Determination of the pressure at which MgZn2CdO4 (P3m1) attains a target minimum direct gap

Calculations with HSE06@PBE in GPAW were used to establish the pressure at which MgZn2CdO4 (P3m1) attained a minimum direct gap of 2.13 eV, with a tolerance of 0.01 eV. The geometries used here were taken from earlier relaxations with LDA. The grid of settings comprised 0, 4, 8 and 16 GPa only.

At 0 GPa, the initial calculation yielded 2.04 eV. The starting run was made at the end of the available range, and its value was too low. Only settings on one side were left, and 8 GPa was tried next. It gave 2.08 eV. The straight line through the previous two runs crossed the target at about 18.0 GPa. At 16 GPa, the setting nearest to this, the value was 2.13 eV. This agreed with the target of 2.13 eV within the tolerance, and no more runs were needed after three runs.